Adjusting the strain normal to the plane of SiGe7 (Cm) by varying the biaxial strain in the (010) plane

The question is at which biaxial strain in the (010) plane the strain normal to the plane of SiGe7 (Cm) reaches 1.0 %, within 0.1 %. Calculations with PBE in GPAW provide the answer. Calculations are available only at -2, -1, +1 and +2 %, so the search is confined to these settings.

The value obtained at +2 %, the starting point, is -0.7 %.
Because a crystal that is stretched in a plane usually gets thinner across it, a result that is too low points to the side of the range where +1 % lies, and the run at that setting gave -0.4 %.
Since the change was in the right direction but too small, a run at -2 % follows, which gives 1.0 %.
With 1.0 % at -2 %, the value agrees with the target of 1.0 %, which completes the search.